## Screening crystals that contain sodium by Young's modulus

Of 9 crystals that contain sodium, we looked for one with a Young's modulus of 96 GPa to within 9 GPa, calculating the Young's modulus with PBE in the unnamed code for one candidate at a time.

From earlier calculations, the candidates had the following values of formation energy:

| candidate | formation energy (eV/atom) |
|---|---|
| NaLaTi2O6 (P4/mmm) | −3.031 |
| NaLaZrTiO6 (P2/m) | −3.059 |
| BaNaCuO2 (C2/c) | −1.544 |
| Na2CuAgI4 (P-42m) | −0.797 |
| Na2Zn (I4/mcm) | 0.028 |
| NaTaO3 (R-3) | −2.636 |
| Na3SbSe3S (R3m) | −0.740 |
| K2NaAlAs2 (Ibam) | −0.578 |
| Na2FeCoF6 (C2/m) | −2.182 |

Among crystals that contain sodium, earlier results had shown that the Young's modulus was mostly lower where the formation energy was higher. We used this to pick candidates.

The search began with NaLaZrTiO6, at 236 GPa. The value exceeded the target, so we moved to a higher formation energy and took BaNaCuO2 (−1.544 eV/atom), which gave 33 GPa. The linear estimate pointed to a formation energy of about −2.014 eV/atom. Among the remaining candidates, Na2FeCoF6 was nearest with −2.182 eV/atom, and it gave 59 GPa. To bring the value up, we picked NaTaO3, with a lower formation energy of −2.636 eV/atom, and obtained 100 GPa. NaTaO3 met the target with 100 GPa, after four runs.